This section describes how I searched for the biaxial strain in the (001) plane at which the density of WO3 (P4/nmm) equals 6.822 g/cm³ within 0.010 g/cm³, with calculations at the WC level in SIESTA 5.4.2. Only -1.6, -0.8, 0, +0.8 and +1.6 % can be used as settings.

I started at 0 %, which gives 6.887 g/cm³. The value so far is too high. Since stretching a crystal usually lowers its density, I moved to +1.6 %, which gave 6.749 g/cm³. A linear estimate from the last two points gives about +0.75 %, so I chose the nearest available setting, +0.8 %. This yields 6.823 g/cm³. This is within the tolerance of the target, so I stopped the search here.

Below, each run mentioned in the text appears in the order in which I performed it.

| strain (%) | density (g/cm³) |
|---|---|
| 0 | 6.887 |
| 1.6 | 6.749 |
| 0.8 | 6.823 |